The objective is to find, among 14 crystals of space group Cmc2_1, a crystal whose Debye temperature is 244.8 K within 20.0 K. Each candidate is calculated separately with PBEsol in VASP. Earlier calculations provide the volume per atom for each candidate. These values are given in the following table.

```
candidate,volume per atom (Å³)
Cu2SiO3,11.78
MgZrTiO5,12.34
Si2As2O,19.75
Si2N2O,12.00
Ge2N2O,13.85
Si2P2O,18.00
Ga3As2N,18.05
Mg3Se2S,24.86
Al3P2N,16.33
Mg3TeSe2,28.35
RbKS3,27.54
Cs2S3,33.12
Mg2CdSeS2,24.33
HfSi2C3,11.73
```

For crystals of space group Cmc2_1, earlier results indicate that the Debye temperature is mostly lower where the volume per atom is larger. This trend is used to select the next candidate.

1. Starting with Mg3TeSe2, the calculation yields a Debye temperature of 213.9 K.
2. With the result too low, a candidate with a smaller volume per atom is selected, namely RbKS3 at 27.54 Å³. It yields 212.2 K.
3. The result for RbKS3 moved away from the target, contrary to the rule of thumb. This indicates that the volume per atom is not the sole factor. The search continues. Since the result falls short of the target, the next candidate should have a smaller volume per atom. This is Mg2CdSeS2 (24.33 Å³), which gives 252.4 K.

This is the crystal in question, and no further candidates are examined.